The question here is which pressure brings the density of Co2Cu4PdPt (P4mm) to 11.682 g/cm³, with a tolerance of 0.050 g/cm³. The runs were done with EAM in LAMMPS. The set of possible settings is limited to 0, 5, 10 and 15 GPa.

The search begins with a run at 0 GPa, which gives 11.301 g/cm³. So far the result is too low, and pressure raises the density. That points to 10 GPa as the next setting. It gives 12.032 g/cm³.

A straight line through the last two runs reaches the target at about 5.2 GPa. The nearest available setting is 5 GPa, which gives 11.693 g/cm³. This is within the tolerance, so the search ends here.